Using MACE-MPA-0 in MACE, I look for the biaxial strain in the (11-20) plane at which the density of K3I2Cl (P-3m1) equals 2.78 g/cm³, within 0.01 g/cm³. Keep in mind that the calculations cover just -2.4, -1.2, 0, +1.2 and +2.4 %. Values in between were not computed.

Starting at +2.4 %, I obtain 2.66 g/cm³. The value so far is too low. Since stretching a crystal usually lowers its density, I know which side to search on, and I try 0 % next. It gives 2.74 g/cm³.

According to a linear estimate from the last two runs, about −1.2 % should hit the target. The nearest available choice is −1.2 %. It yields 2.78 g/cm³. That is within the tolerance, which ends the search.